## Minimum direct gap of Si2GeN4 (Pm) as a function of pressure

The aim is to find the pressure at which the minimum direct gap of Si2GeN4 (Pm) reaches 4.013 eV, within 0.010 eV. This is determined by calculations with PBE in GPAW 26.7.0. Before these calculations, the structures had been relaxed with PBEsol. The admissible settings for a run are limited to 0, 1.5, 3, 4.5 and 6 GPa.

The first run, at 1.5 GPa, gives 3.950 eV. The result falls short of the target, but one run does not indicate the direction of change. A second run at 3 GPa gives 4.015 eV. As this is within the tolerance of the target value, no further runs were made. The search required two runs. Interpolation between the runs places exactly 4.013 eV at about 2.95 GPa.